**Finding the strain along [001] under uniaxial stress at which Ta2NbW2C5 (C2/m) reaches a given uniaxial stress**

Using PET-OMAD-S in UPET, we search for the strain along [001] under uniaxial stress at which the uniaxial stress of Ta2NbW2C5 (C2/m) lies within 0.40 GPa of 3.66 GPa. Only the settings -1.5, -0.75, +0.75 and +1.5 % are open to calculation, so the search proceeds over this list alone.

Starting at −0.75 %, we find −2.07 GPa. At this stage the value is too low. It is known that more stretching needs more tensile stress, and so the setting +0.75 % should bring the value closer to the target. The run gives 1.76 GPa. If the last two results are joined by a straight line, the target falls at about +1.49 %. We calculate at +1.5 %, the available setting nearest to it, and get 3.61 GPa. Since this is close enough to the target of 3.66 GPa, no further runs are needed.

The following table brings the runs together in the order in which they were made, so the steps of the exercise can be followed at a glance.

```
strain (%)  uniaxial stress (GPa)
−0.75                       −2.07
0.75                         1.76
1.5                          3.61
```